### Tuning the mean nearest-neighbour distance of Sb2TeS2 (I4/mmm) by pressure

This section determines, by PET-OMat-S calculations in UPET, the pressure that brings the mean nearest-neighbour distance of Sb2TeS2 (I4/mmm) to 2.8255 Å within 0.0040 Å. The set of permitted settings is restricted to 0, 2, 4 and 8 GPa.

A first calculation at 0 GPa returns 2.8751 Å.

It is known that pressure usually brings the atoms closer together. With the present value too high, the next run uses 4 GPa and gives 2.8253 Å.

The deviation from 2.8255 Å is within the tolerance. The search is complete after two runs.